We look for the share of Sn replaced by Ge that brings the density of states near the Fermi level of VSnH (P-6m2) to 0.616 states/eV per atom, within 0.020 states/eV per atom, calculating each setting with PBE in GPAW. Only the settings 0, 25, 50, 75 and 100 % are available, so the search is limited to these values.

At 25 %, the first result is 0.751 states/eV per atom. Since the value is too high and one run cannot tell the direction, we also run at 0 %. The result is 0.867 states/eV per atom. A straight line through the last two runs reaches the target at about 54 %. The nearest available setting is 50 %, which gives 0.617 states/eV per atom. This meets the target of 0.616 states/eV per atom within the tolerance. The search is complete.